For AlRu (CsCl type), the question is which biaxial strain in the (111) plane gives a density of 7.88 g/cm³, with a tolerance of 0.02 g/cm³. The runs use PBE in VASP 6.6.1. Calculations are available only at -2.25, -1.5, -0.75 and 0 %.

A first run at 0 % yields 7.85 g/cm³. The value found up to this point is too low. Stretching a crystal usually lowers its density, so the search moves to -0.75 %, where the result is 7.93 g/cm³. The search ends without a match. Between -0.75 % and 0 %, two adjacent settings, the result crosses the target of 7.88 g/cm³, although neither comes within the tolerance. Of the two, 0 % comes closest with 7.85 g/cm³. Interpolating linearly gives a setting of about -0.28 %.